**Effect of biaxial strain in the (0001) plane on the minimum direct gap of K5AgS3 (P-62m)**

At what biaxial strain in the (0001) plane does the minimum direct gap of K5AgS3 (P-62m) come to 2.252 eV, within 0.010 eV? Calculations with HSE06@PBE in GPAW answer this. The calculations use structures relaxed earlier with PBEsol. Results are available solely for -3, -1.5, 0, +1.5 and +3 %.

The search starts at +3 %, with 2.076 eV.

With the first run at the end of the range already too low, the remaining candidates lie on one side. Of these, +1.5 % comes next and gives 2.140 eV.

By a straight line through the two latest runs, the target lies at about −1.1 %, so −1.5 % is next, giving 2.247 eV.

This is within the tolerance of the target, and the search ends.